At which pressure does the lattice parameter b of H3SeC4 (P2_1/c) reach 5.455 Å, within 0.020 Å? We answer this with r2SCAN+D3(BJ) calculations in the unnamed plane-wave code. Runs can be performed at 0, 2, 3 and 4 GPa, but not at any intermediate setting.

Starting at 0 GPa, we obtain 5.728 Å.

Given that pressure usually shortens the lattice parameters, we step from a result that is too high to 2 GPa. There we find 5.462 Å. This is within the tolerance, so the search ends here after two runs.